For AlCoAg2 (P3m1), the pressure is sought at which the volume per atom equals 13.67 Å³ within 0.06 Å³. All runs use PBEsol in GPAW. Of all possible settings, only 0, 5, 10 and 15 GPa are covered by calculations.

At 0 GPa, the starting point, the result is 14.62 Å³.

Given that pressure lowers the volume per atom, and that the present result is too high, the search continues with 10 GPa. The value there is 13.70 Å³.

With that, the result lies within the tolerance, and the search stops after two runs.